A search for a target lattice parameter c of CrW3O12 (Cm) by adjusting the pressure

Calculations with PET-OMat-S in UPET are used to find the pressure at which CrW3O12 (Cm) has a lattice parameter c of 3.788 Å, to within 0.006 Å. At settings other than 0, 10, 15 and 20 GPa, no runs could be done.

Starting at 20 GPa gives a value of 3.739 Å. Up to this point the value was too low. It is known that pressure usually shortens the lattice parameters, so the search moved to 15 GPa and obtained 3.763 Å.

A linear estimate from the last two runs puts the target at about 9.8 GPa, so the next run is at 10 GPa, the nearest setting available. It gives 3.789 Å. The result lies close enough to 3.788 Å to count as a match, and the search stopped here.